The surface energy of GeO2 (P3_221) as a function of thickness of a film with (0001) faces

At which thickness of a film with (0001) faces does the surface energy of GeO2 (P3_221) come to 0.762 J/m², to within 0.030 J/m²? This question is addressed through MACE-MPA-0+D3(BJ) calculations carried out in MACE. Calculations can be carried out only at the following settings: 5.7, 7.6, 9.5 and 11.4 Å.

The initial run was made at 7.6 Å and produced 1.109 J/m². To determine the direction of change, given that the value is too high, a second run was made at 11.4 Å. It produced 0.756 J/m². This lies within the tolerance of the target, and the search is concluded after two runs.